We search 10 crystals that contain sulfur for one with a density of 6.19 g/cm³ to within 0.10 g/cm³. Candidates are calculated one after another using rVV10 in the unnamed code.

For all candidates, the mean atomic mass is known in advance, as given in the following table.

```
candidate    structure  mean atomic mass (u)
PtWSe2S2          P2/m                100.16
WSnTeS3         P2_1/m                 87.72
BiSBr             Pnma                106.98
Ti4Te3Se3S2       P3m1                 72.94
CdZnS2           P-6m2                 60.48
ZrWTe2S2          P3m1                 99.06
V3WTe4S4          P3m1                 81.28
SnPS3               Pc                 49.17
W2Mo2Se3S5        P3m1                 79.73
PdSeS             P3m1                 72.48
```

For crystals that contain sulfur, earlier results indicate that the density is mostly higher when the mean atomic mass is higher. The search makes use of this.

For PtWSe2S2, the first candidate, the density comes out as 7.80 g/cm³.

The result lies above the target. Moving to a lower mean atomic mass, we calculate W2Mo2Se3S5 (mean atomic mass 79.73 u) and find 6.76 g/cm³.

A linear estimate from the last two results places the target near a mean atomic mass of 68.53 u. The closest remaining candidate is PdSeS (72.48 u), which yields 6.17 g/cm³.

No further crystals need to be examined, since this one meets the target within the tolerance.